Locating a crystal of a given Young's modulus among crystals of space group P4/m

Which of 12 crystals of space group P4/m reaches a Young's modulus of 243.5 GPa within 9.0 GPa? We answer this by calculating each candidate in turn with PET-MAD-S 1.6 in UPET.

Each candidate already has a calculated volume per atom, shown in the table.

```
candidate  volume per atom (Å³)
LaYB4C4                    11.0
HfTi5Si4                   15.7
MgTi11Si8                  15.4
LuYP4C4                    15.8
LuYB4C4                    10.0
Hf5TiSi4                   17.5
Cs2GePbI6                  45.8
Ta2Ga3                     16.0
Na2CuSbI6                  36.6
Li2WGeO6                   10.1
Li2WPbO6                   12.0
Li2TiWO6                   10.6
```

The choice follows a trend in earlier results for crystals of space group P4/m: a larger volume per atom usually comes with a lower Young's modulus.

The first candidate is HfTi5Si4, and its Young's modulus comes out as 226.2 GPa. The value falls short, so we move to Li2WPbO6, with a smaller volume per atom of 12.0 Å³. It returns 152.6 GPa. With Li2WPbO6, the value moves away from the target despite the rule of thumb. The volume per atom is thus not the only factor, and we go on. Since the value lies below the target, we choose a smaller volume per atom and calculate LuYB4C4 (10.0 Å³), which gives 252.3 GPa. The search ends with LuYB4C4, at 252.3 GPa, after three runs.